The aim is to find the biaxial strain in the (001) plane at which TiWN (Cm) has a density of 11.75 g/cm³, within 0.01 g/cm³. The runs use AM05 in SIESTA 5.4.2. Calculations are available only at -2.25, -1.5, -0.75 and 0 %.

The first run is made at −0.75 %. The result is 11.56 g/cm³. The last result was too low. In general, stretching a crystal usually lowers its density. This led to −2.25 % as the next setting, with a result of 11.75 g/cm³. This is close enough to the target. The search took two runs in all.